Among 8 crystals of three elements, one with a band gap of 0.631 eV, within 0.100 eV, was sought. Each candidate was calculated in turn with RPBE+D3 in GPAW 26.7.0. Before these calculations, all structures were relaxed with PBEsol.

The mean atomic mass of every candidate was already known and is listed below.

| candidate | structure | mean atomic mass (u) |
|---|---|---|
| GeSnO2 | P2_1/m | 55.8 |
| AlIn2N3 | Imm2 | 49.8 |
| Al2SbP | P3m1 | 51.7 |
| InAlSb2 | P3m1 | 96.3 |
| Hg2AsBr | P3m1 | 139.0 |
| InAuSb2 | P3m1 | 138.8 |
| CsCdF3 | cubic perovskite | 60.5 |
| AlGa3O6 | Cm | 33.2 |

The choice of the next candidate was guided by earlier results for crystals of three elements: in these, a higher mean atomic mass was mostly found together with a smaller band gap. First, CsCdF3 was calculated, giving 3.529 eV. Since the value was too high, Hg2AsBr was calculated next, as its mean atomic mass of 139.0 u was higher. The result was 0.000 eV. The result was below the target, and the next candidate was chosen with a lower mean atomic mass. This was InAuSb2 (138.8 u), which gave 0.000 eV. Since the value was too low, InAlSb2 was calculated next, as its mean atomic mass of 96.3 u was lower. The result was 0.556 eV. The search ended here, since this crystal was the one being looked for.